Which of 14 films that contain lithium has a density of states near the Fermi level of 0.57 states/eV per atom, within 0.02 states/eV per atom? The density of states near the Fermi level is calculated for one candidate at a time, with PBEsol in Quantum ESPRESSO 7.5.

Earlier calculations provide the mean nearest-neighbour distance of all candidates. They are collected in the table below.

| candidate | crystal structure | film | mean nearest-neighbour distance (Å) |
|---|---|---|---|
| Li4NiPdAs4(100) | C2/m | 18.9 Å | 2.52 |
| Li5Mg(11-20) | P-6m2 | 9.2 Å | 2.99 |
| Li3In2(10-11) | R-3m | 3.9 Å | 2.88 |
| Li2Au3Pd3(111) | – | 9 Å, Pd at the surface | 2.71 |
| Li4Ag2PbSb(110) | – | 9 Å, Sb at the surface | 2.74 |
| Li5In4(11-20) | P-3m1 | 4.7 Å | 2.84 |
| Li2VMoO4(010) | C2/m | 6.9 Å | 1.95 |
| LiPd(110) | CsCl type | 6.2 Å | 2.50 |
| LiAl2Rh(110) | Heusler | 6.4 Å | 2.54 |
| Li2GaRh(110) | F-43m | 4.2 Å | 2.49 |
| LiZr(100) | P4/nmm | 9.0 Å | 2.93 |
| LiCdCu2(10-10) | P6_3/mmc | 3.7 Å | 2.46 |
| Li4Mg(100) | C2/m | 20.5 Å | 2.87 |
| LiC6(10-10) | P6/mmm | 14.9 Å | 1.52 |

Among films that contain lithium, a larger mean nearest-neighbour distance mostly goes with a higher density of states near the Fermi level, according to earlier results. The search made use of this.

The first candidate is Li5In4(11-20). Its density of states near the Fermi level is 0.30 states/eV per atom.

The result is below the target. So the next candidate has a larger mean nearest-neighbour distance: Li5Mg(11-20), at 2.99 Å. It gives 0.57 states/eV per atom.

This crystal is therefore the one sought.